### Looking through crystals of two elements for a given transverse speed of sound

I used MACE-MPA-0 in MACE to find which of 9 crystals of two elements reaches a transverse speed of sound of 2.5 km/s. The tolerance was 0.1 km/s, and each run covered one candidate.

Here is the mean nearest-neighbour distance of each candidate, taken from earlier calculations.

| candidate | mean nearest-neighbour distance (Å) |
|---|---|
| Co2Au3 (R-3m) | 2.700 |
| AlAs (NiAs type) | 2.647 |
| VAg3 (Cu3Au type) | 2.924 |
| TiO2 (I4_1/amd) | 1.958 |
| Al2Ru (antifluorite) | 2.544 |
| Mg7Mn (Fm-3m) | 3.119 |
| Si7C (P-43m) | 2.125 |
| InAs (rock salt) | 2.860 |
| Co3Pd (P-6m2) | 2.487 |

The choice was guided by earlier results for crystals of two elements. In those, a larger mean nearest-neighbour distance mostly came with a lower transverse speed of sound.

I started with Si7C, which gives 4.0 km/s.

Too high, so I picked Co2Au3, whose mean nearest-neighbour distance is larger at 2.700 Å. Its result is 1.6 km/s.

Joining the last two results with a straight line, the target falls at a mean nearest-neighbour distance of about 2.484 Å. Of the remaining crystals, Co3Pd is closest, at 2.487 Å. It gives 3.0 km/s.

The last two results, on a straight line, reach the target at a mean nearest-neighbour distance near 2.563 Å. Among the candidates left, Al2Ru is nearest with 2.544 Å. It comes out at 2.5 km/s.

That matches the target of 2.5 km/s. The search ends with this crystal, after four runs.